For ScAl2InN4 (I-4), the question is which biaxial strain in the (001) plane gives a density of 4.60 g/cm³ within 0.01 g/cm³. It is answered with PET-OMAD-S calculations, run in UPET 0.3.1. The choice is limited to -3, -2, -1 and 0 %, since these are the only settings at which runs can be made.

At 0 %, the first run yields 4.49 g/cm³. Here the value is too low, and stretching a crystal usually lowers its density. This points to −1 % as the next setting, which yields 4.52 g/cm³. A straight line through the last two runs reaches the target at about −3.7 %. The nearest available setting is −3 %, which gives 4.60 g/cm³. This is close enough to the target to fall within the tolerance, and the search finishes with three runs.